## Reaching a set mean nearest-neighbour distance in Si4Ge3Sn3 (Imm2) by varying the biaxial strain in the (100) plane

I looked for the biaxial strain in the (100) plane at which the mean nearest-neighbour distance of Si4Ge3Sn3 (Imm2) hits 2.5279 Å (tolerance 0.0020 Å), using PBE in VASP 6.6.1. Runs are only available at 0, +1.2, +2.4 and +3.6 %.

First run at 0 %, result 2.5138 Å.
Since stretching a crystal usually moves its atoms apart and the value so far is too low, +2.4 % is the next setting to try. It gives 2.5379 Å.
A linear estimate from the last two runs points to about +1.4 %, so I ran the nearest setting, +1.2 %: 2.5272 Å.
Close enough to 2.5279 Å, so that ends the search after three runs.

Every run above is in the table below, in the order it was made.

| strain (%) | mean nearest-neighbour distance (Å) |
|---|---|
| 0 | 2.5138 |
| 2.4 | 2.5379 |
| 1.2 | 2.5272 |